To find out which pressure gives Re (hcp) a Drude plasma energy of 7.716 eV, within 0.010 eV, we carry out a series of r2SCAN calculations in the unnamed code. Calculations are available only at the following settings: 0, 2.5, 5, 7.5 and 10 GPa.

At 0 GPa, the first run gives 7.656 eV. The opening run was placed at the edge of the range of settings. Its result fell short of the target, which leaves only the settings on one side to explore. Moving to 2.5 GPa gives 7.719 eV. This is within the tolerance, so 2.5 GPa, with 7.719 eV, answers the question after two runs. An interpolation between the runs places the exact value of 7.716 eV at roughly 2.38 GPa.